Tuning the band gap of CdSe (zinc blende) by thickness of a film with (110) faces

Exercise: at which thickness of a film with (110) faces does the band gap of CdSe (zinc blende) reach 1.89 eV, within 0.03 eV? We answer this with PBEsol calculations in GPAW 26.7.0. Consider only 4.3, 6.5, 8.6 and 10.8 Å, since runs at any other setting are not possible here.

Start with 8.6 Å. The result is 1.35 eV. This is too low. One run does not show which direction raises the value, so a second run is made at 4.3 Å. It gives 1.87 eV. The value is accepted. In total, two runs were made.